We have 11 crystals of space group R-3m to choose from. We want one with a shear modulus of 100.4 GPa, give or take 6.0 GPa. Each candidate is calculated in turn with PET-MAD-S 1.6 in UPET.

First, the volume per atom of every candidate. Earlier calculations give these values:

<table>
<tr><th>candidate</th><th>volume per atom (Å³)</th></tr>
<tr><td>K4BrCl3</td><td>32.26</td></tr>
<tr><td>Sn2Pb3Se3S2</td><td>27.62</td></tr>
<tr><td>AlInTe2</td><td>28.60</td></tr>
<tr><td>SrPbCl4</td><td>28.59</td></tr>
<tr><td>LiSbTe2</td><td>28.28</td></tr>
<tr><td>CsRbCl2</td><td>39.30</td></tr>
<tr><td>GaInSb2</td><td>25.78</td></tr>
<tr><td>ScAl2GaN4</td><td>9.25</td></tr>
<tr><td>Zr2Hf2C3N</td><td>12.64</td></tr>
<tr><td>SrCdF4</td><td>14.49</td></tr>
<tr><td>SiC</td><td>10.80</td></tr>
</table>

Earlier results give us a rule of thumb for crystals of space group R-3m. When the volume per atom is larger, the shear modulus is mostly lower. This guides which candidate we try.

We start with Sn2Pb3Se3S2. The result is 24.6 GPa. The result is too low. We move to a smaller volume per atom and take SrCdF4 (14.49 Å³). It gives 30.9 GPa. Too low. The next candidate should have a smaller volume per atom. We choose ScAl2GaN4, whose volume per atom is 9.25 Å³, and get 172.5 GPa. Using a straight line through the last two results, we aim for a volume per atom near 11.92 Å³. The best match left is Zr2Hf2C3N, at 12.64 Å³. It gives 155.7 GPa. After four runs, the search stops here without a match. The results so far, read together with the rule that guided the search, put the wanted volume per atom between 12.64 Å³ and 14.49 Å³. None of the untried candidates falls in that range. The closest result was for Zr2Hf2C3N, at 155.7 GPa.